Finding the pressure that gives GaB5As2N4 (P3m1) a target mean nearest-neighbour distance

Here the goal is a mean nearest-neighbour distance of 1.735 Å for GaB5As2N4 (P3m1), to within 0.001 Å, by adjusting the pressure. I did the calculations with LDA in CP2K. For this I'm restricted to runs at 0, 2, 4 and 8 GPa.

My first run was at 8 GPa, which gives 1.718 Å.

So far the value is too low. We know that pressure usually brings the atoms closer together, so the next setting I tried was 2 GPa. It gave 1.730 Å.

The straight line through the last two results hits the target around -0.5 GPa. The closest setting is 0 GPa, and that gives 1.735 Å.

Since this is within the tolerance, I ended the search here.